We look for the thickness of a film with (110) faces at which MnNi2 (I4/mmm) has a work function of 4.505 eV, within 0.006 eV. The runs use PBE in VASP. We can only run the calculations at 3.7, 5.6, 7.5 and 9.3 Å.

At 7.5 Å, the first run gives 4.425 eV. That is too low. We need a second point to see the trend and choose 3.7 Å. The result is 4.548 eV. The results at 3.7 Å and 7.5 Å bracket the target. The run at 5.6 Å, in between, gives 4.505 eV. The result meets the tolerance. We stop here.